This brief seeks the pressure that brings the lattice parameter c of V2O5 (I4/mmm) to 8.4633 Å within 0.0400 Å, using PBE in SIESTA 5.4.2. No settings other than 0, 4, 8, 12 and 16 GPa are available for calculation.

Starting at 0 GPa gives 8.7594 Å. 4 GPa is chosen next because the value is too high and pressure usually shortens the lattice parameters. It gives 8.5809 Å.

By a linear estimate the target lies at about 6.6 GPa. The nearest setting is 8 GPa, and it returns 8.3942 Å. No setting meets the target. 4 GPa and 8 GPa are neighbours, and 8.4633 Å lies between their results, but neither is within the tolerance. The closest is 8 GPa, at 8.3942 Å. A straight line between the two reaches 8.4633 Å at about 6.5 GPa.